Searching crystals of space group P2/m for a wanted value of formation energy

We searched among 14 crystals of space group P2/m for one with a formation energy of -0.4125 eV/atom, within 0.0600 eV/atom, calculating the formation energy of one candidate at a time with r2SCAN+rVV10 in VASP.

The known mean atomic mass of each candidate is given below.

```
candidate,mean atomic mass (u)
ZrHfSe4,97.6
Cu7AuO4,58.8
W3Mo,161.9
Cu7AgO4,51.4
PtMoSe4,101.2
PtWS4,84.5
TiW3,149.8
YAl2InN4,39.2
TaSnTe4,135.0
HfPt2SnSe8,109.9
TaPtS4,84.0
NbPtSe4,100.6
ScAgI4,110.1
ZrTiSe4,75.8
```

The choice was guided by earlier results for crystals of space group P2/m: among them, a higher mean atomic mass mostly came with a higher formation energy. Starting with Cu7AgO4, we found a formation energy of -0.4758 eV/atom. The last value fell short of the target, so Cu7AuO4, with its higher mean atomic mass of 58.8 u, was calculated next, giving -0.4489 eV/atom. The result was within the tolerance of the target, which identified this crystal as the one sought.